## Search over pressure for a target volume per atom of Nb2WMo (Pmm2)

Calculations with WC, performed in SIESTA 5.4.2, were used to establish at which pressure the volume per atom of Nb2WMo (Pmm2) came to 16.07 Å³ within a tolerance of 0.05 Å³. The calculations were restricted to 0, 4, 8, 12 and 16 GPa, and no other settings were available.

The initial setting was 0 GPa, for which 16.54 Å³ was obtained.

The current value was too high, and because pressure lowers the volume per atom, the search turned to the side this implied. At 4 GPa the result was 16.28 Å³.

A straight line through the last two results reached the target at about 7.2 GPa. The nearest available setting was 8 GPa, which gave 16.04 Å³.

The value was within the tolerance, so the search concluded after three runs.